For Zr2HfCN2 (Immm), the aim is to find the thickness of a film with (001) faces at which the surface energy becomes 2.277 J/m², within 0.005 J/m². This was done with PBE, using VASP. Keep in mind that we can run it at 4.9, 9.8, 14.7 and 19.6 Å, and at no other setting.

The first run was at 4.9 Å, with a result of 2.448 J/m². Next comes 9.8 Å, with a result of 2.276 J/m². The reason for this choice is that the first run, at an end of the available settings, gave a value that was too high, which leaves only one side open. This result is close enough to 2.277 J/m², so no further runs are needed. The search took two runs in total.